Finding the pressure that gives TaAsO4 (Cmmm) a target effective hole mass

At which pressure does the effective hole mass of TaAsO4 (Cmmm) reach 1.63 mₑ, within 0.01 mₑ? Calculations with GLLB-SC in GPAW answer this. A relaxation with PBEsol preceded these calculations and fixed the structures. Calculations are available only at the following settings: 0, 1.5, 3 and 4.5 GPa.

A first calculation at 4.5 GPa yields 1.55 mₑ.

Starting at an extreme setting gave a value below the target. The remaining candidates therefore all lie on one side, and 1.5 GPa is tried next. The result is 1.69 mₑ.

Drawing a straight line through the last two results puts the target near 2.8 GPa. At the nearest setting, 3 GPa, the result is 1.63 mₑ.

Here the result meets the tolerance, and the search ends.

The following table summarises each of these runs in the order in which they were made.

```
pressure (GPa),hole mass (mₑ)
4.5,1.55
1.5,1.69
3,1.63
```